At what pressure does the density of La3Mn3Al2C2 (P-4m2) reach 6.38 g/cm³, within 0.05 g/cm³? Calculations with PBEsol in VASP answer this. The choice of setting is limited to 0, 4, 8 and 12 GPa.

At 4 GPa, the result is 6.10 g/cm³. So far the result is too low. We know that pressure raises the density. That points to 12 GPa, which gives 6.67 g/cm³.

A straight line through the last two results points to 7.9 GPa. The nearest setting we can use is 8 GPa. It gives 6.41 g/cm³. That is within the tolerance, so no further run is needed. Total: three runs.